We have 12 films that contain titanium and want one whose electron affinity is 2.9 eV, give or take 0.1 eV. The electron affinity is calculated with the unnamed plane-wave code at the r2SCAN level, one crystal at a time. The table below lists the band gap of each candidate, taken from earlier calculations.

```
candidate,crystal structure,film,band gap (eV)
TiAlBi2O6(11-20),R-3,11.1 Å,1.550
TiGeO4(010),Cmmm,16.1 Å,1.506
TiZnO3(10-11),R-3,4.2 Å,3.354
TiNiGe(110),half-Heusler,11.9 Å,0.285
BaTiAg2S4(010),I222,7.0 Å,1.515
Sr2ZrTiO6(100),I4/m,8.4 Å,3.360
ZrTiO4(100),Pmma,5.8 Å,2.646
K2TiF6(10-10),P-3m1,9.9 Å,5.453
SrCaTi2O6(100),I-42m,10.8 Å,3.014
TiO2(001),P2_1/c,7.5 Å,3.315
LiLaTiO4(100),P4/nmm,5.6 Å,2.269
SrTiO3(100),I4/mcm,11.1 Å,2.922
```

Earlier results for films that contain titanium show that those with a larger band gap mostly have a smaller electron affinity. We use this to guide our choice.

The search starts with BaTiAg2S4(010), for which we obtain 4.3 eV.

Too high. Following the rule of thumb, we move to a larger band gap and try TiZnO3(10-11) (3.354 eV), which gives 3.2 eV.

A linear estimate from the last two results suggests a band gap of about 3.856 eV. Among those left, Sr2ZrTiO6(100) is nearest at 3.360 eV. Its result is 2.9 eV.

The result is near enough to 2.9 eV, and this crystal is the one we wanted.